**Finding the pressure that gives CdSe (zinc blende) the wanted volume per atom**

Which pressure gives CdSe (zinc blende) a volume per atom of 28.04 Å³, within 0.10 Å³? Calculations with PBE in ABINIT 10.8.3 settle this. Only 0, 1.5, 3 and 4.5 GPa are available as settings for the runs.

Starting at 0 GPa, we obtain 29.75 Å³. So far the result is too high. We know that pressure lowers the volume per atom, so the next run uses 1.5 GPa and gives 28.84 Å³. Fitting a straight line to the last two runs puts the target near 2.8 GPa. We take 3 GPa, the closest setting, which yields 28.07 Å³. That is close enough to the target of 28.04 Å³, and the search ends.